Finding the pressure that gives ScInGe2Te5 (P3m1) the wanted density

I want to know at which pressure the density of ScInGe2Te5 (P3m1) comes to 6.299 g/cm³, within 0.030 g/cm³. To find out, I run rev-vdW-DF2 calculations in Quantum ESPRESSO 7.5. For this question, I am limited to 0, 1, 2 and 4 GPa.

At 0 GPa the calculation gives 5.968 g/cm³. My result is too low at this point. Since pressure raises the density, the next setting should be 2 GPa. It gives 6.285 g/cm³. That is close enough to the target of 6.299 g/cm³, and I stop after two runs.